The task is to find the strain along [001] under uniaxial stress at which LaAuBiSb (Pmm2) has a density of 10.63 g/cm³. A deviation of 0.01 g/cm³ is allowed. Each run uses PBEsol in VASP. The runs are limited to -3, -2, -1 and 0 %.

We start at 0 %. The result is 10.60 g/cm³. The result so far is too low. We know that stretching a crystal usually lowers its density. So the next run uses -1 %. It gives 10.63 g/cm³. This value is close enough to the target. No further runs are needed.